Sought: a crystal, out of 13 crystals that contain zinc, whose volume per atom is within 0.500 Å³ of 10.360 Å³. Method: CHGNet 0.3.0. Program: the chgnet package. One candidate per run. Candidates and their known mean atomic mass:

| candidate | structure | mean atomic mass (u) |
|---|---|---|
| ZnO | wurtzite | 40.7 |
| HgZnTe2 | R-3m | 130.3 |
| NbVZnCdO7 | P1 | 39.4 |
| Li2ZnO2 | P-3m1 | 22.3 |
| Sr3ZnIrO6 | R-3c | 56.0 |
| ZnWO4 | P2/c | 52.2 |
| ZnCdSiO4 | Pmc2_1 | 38.6 |
| ZnCdO2 | P4/mmm | 52.4 |
| CaZn2As2 | P-3m1 | 64.1 |
| LuZn | CsCl type | 120.2 |
| TmZn | CsCl type | 117.2 |
| ZrZn | CsCl type | 78.3 |
| ZnSiP2 | I-42d | 38.9 |

Among crystals that contain zinc, a higher mean atomic mass mostly goes with a larger volume per atom, according to earlier results. The choice of the next candidate follows this trend. Run 1: ZnSiP2, volume per atom 19.291 Å³. The value is above the target. The next candidate, Li2ZnO2, has a lower mean atomic mass (22.3 u) and gives 8.996 Å³. The result is too low. ZnCdSiO4, with a higher mean atomic mass of 38.6 u, follows and gives 10.309 Å³. This meets the target within the tolerance, and the search among the crystals ends here.